The aim is a crystal among 8 films with (0001) faces that contain oxygen whose ionisation energy is 6.83 eV, within 0.10 eV. The ionisation energy is obtained with PBE in VASP for one candidate after another. Structures used here come from an earlier relaxation with PBEsol.

The following values of band gap come from earlier calculations on the candidates.

```
candidate      crystal structure    film  band gap (eV)
In2O3(0001)                 R-3c   7.3 Å            1.7
SiO2(0001)                P3_221   7.3 Å            3.6
InCu3O2(0001)               R-3m  13.0 Å            0.3
CdSnO3(0001)                 R-3  10.0 Å            1.7
Sc2O3(0001)                P-3m1  16.6 Å            3.7
Y2O3(0001)                  R-3c  14.9 Å            2.2
Rh2O3(0001)                 R-3c   9.2 Å            0.5
SnO2(0001)                P3_221  10.4 Å            1.8
```

Among films with (0001) faces that contain oxygen, a larger band gap has mostly gone with a higher ionisation energy in earlier results. The search uses this to pick the next candidate. CdSnO3(0001) comes first and gives an ionisation energy of 6.40 eV. Too low, so the search moves to a larger band gap. Y2O3(0001), with 2.2 eV, gives 3.43 eV. The result for Y2O3(0001) moved away from the target, against the rule of thumb. So the band gap is not all that counts, and the search goes on. With the value too low, the next candidate is Sc2O3(0001), with a larger band gap (3.7 eV). It yields 6.87 eV. The crystal matches the target of 6.83 eV. The search ends after three runs.